For Ga2AsP (P-4m2), the task is to find the biaxial strain in the (001) plane at which the band gap equals 0.630 eV to within 0.007 eV. The runs below are PBEsol calculations done in PySCF. Before these calculations, the structures had been relaxed with another method, PBE. Keep in mind that the settings are fixed in advance. Only -0.5, 0, +0.5 and +1 % can be used.

At 0 %, the first run gives a value of 0.672 eV. The value is above the target. With only one run, the direction is not yet known, so we try +0.5 % next, which gives 0.633 eV. This is within the tolerance, so the search ends after two runs.